VASP calculations with PBE guide the search. The target is a mean nearest-neighbour distance of 2.458 Å for Zn2Hg2TeSeS2 (Pm), within 0.001 Å. We vary the biaxial strain in the (001) plane. We can run the calculation only at -1.5, -1, -0.5 and 0 %.

At 0 % the calculation gives 2.469 Å. Our current result is too high. Because stretching a crystal usually moves its atoms apart, we choose -1 % next. That run gives 2.461 Å. Fit a straight line to the last two points. It predicts the target at about -1.37 %. At -1.5 %, the nearest setting, we obtain 2.458 Å. This meets the target of 2.458 Å. The search ends.

For reference, the table collects all runs in order.

| strain (%) | mean nearest-neighbour distance (Å) |
|---|---|
| 0 | 2.469 |
| -1 | 2.461 |
| -1.5 | 2.458 |